Goal: find the strain along [001] under uniaxial stress that brings the volume per atom of Al (fcc) to 15.88 Å³, give or take 0.02 Å³. Method: r2SCAN, code: the unnamed code. Only -2, -1, 0, +1 and +2 % are available as settings for a run.

Our first setting is 0 %. It gives 15.93 Å³. The current result is too high. It helps to recall that stretching a crystal usually gives it more volume. Following that, we moved to -1 %, with a result of 15.85 Å³. The search ends without a match. The target of 15.88 Å³ lies between the results for -1 % and 0 %, which are neighbouring settings, but neither result is within the tolerance. The closer one is -1 %, with 15.85 Å³. A straight line between the two results reaches the target at about -0.6 %.